Using GPAW 26.7.0 with LDA, candidates among 12 crystals of space group Cm that contain selenium are calculated one by one until one has a band gap of 0.664 eV, within 0.070 eV.

The table below gives the volume per atom of the candidates as found in earlier calculations.

```
candidate	volume per atom (Å³)
ZnInCuSe3	22.675
Na2In2Se3S	22.038
Be6Te5Se	20.529
Zn4Se3S	20.708
Cd4Se3S	26.143
ZnAlCuSe3	21.020
Hg7Te5SeS	31.036
Ga4TeSe2S	24.062
Cd2TeSe	29.686
ZrHf2Se2S4	21.694
Be6TeSe5	17.252
Hg4Se3S	27.164
```

For crystals of space group Cm that contain selenium, earlier results link a larger volume per atom with a smaller band gap in most cases. Candidates are picked with this in mind. Starting with Cd4Se3S, the band gap comes out at 0.543 eV. The result lies below the target. The next candidate therefore has a smaller volume per atom: Ga4TeSe2S, at 24.062 Å³, which gives 0.619 eV. Close enough to 0.664 eV, so this crystal is the answer. Stopped after two runs.